At which pressure does the band gap of BeSe (zinc blende) come to 2.38 eV, within 0.01 eV? We answered this with PBEsol calculations in VASP. Only 0, 3, 6 and 12 GPa are available as settings for the runs.

The first run, at 0 GPa, gives 2.46 eV. An extreme setting was tried first. It gave a value that was too high, which left settings on one side only. The second run, with 6 GPa, gave 2.30 eV. The linear estimate is 3.0 GPa. The nearest setting we can use is 3 GPa. It gives 2.38 eV. At 3 GPa, the value of 2.38 eV meets the target of 2.38 eV.